The search covers 12 crystals of four elements. Goal: a maximum zone-centre phonon frequency without LO shift of 1173 cm⁻¹, within 20 cm⁻¹. Each candidate is run separately with PET-OMAD-S in UPET 0.3.1. For each candidate, earlier calculations have already given the mean nearest-neighbour distance:

| candidate | structure | mean nearest-neighbour distance (Å) |
|---|---|---|
| MgCd4SeS4 | I-4m2 | 2.514 |
| Be3CdSe2S2 | P3m1 | 2.175 |
| TiVSi2Ge2 | F222 | 2.532 |
| Cu2HgGeTe4 | I-42m | 2.594 |
| Zn3CdTe2Se2 | Pm | 2.509 |
| HfSi2GeO8 | P3 | 1.657 |
| Ga3In3As2P4 | Cm | 2.417 |
| ZrTaCN | P4/mmm | 2.241 |
| Zn5Te2SeS2 | I-4m2 | 2.441 |
| ZrSiGe2N4 | I-4 | 1.934 |
| PdPtSbP | P3m1 | 2.581 |
| Ti2NbVSi8 | Amm2 | 2.471 |

In earlier results on crystals of four elements, mean nearest-neighbour distances and maximum zone-centre phonon frequencies without LO shift mostly move in opposite directions: a larger mean nearest-neighbour distance, a lower maximum zone-centre phonon frequency without LO shift. That guides the choice.

First up: ZrSiGe2N4. Result: 802 cm⁻¹. The last result is below the target, so the search moves to a smaller mean nearest-neighbour distance. HfSi2GeO8, with 1.657 Å, gives 1165 cm⁻¹. Done in two runs: this crystal is the one that was looked for.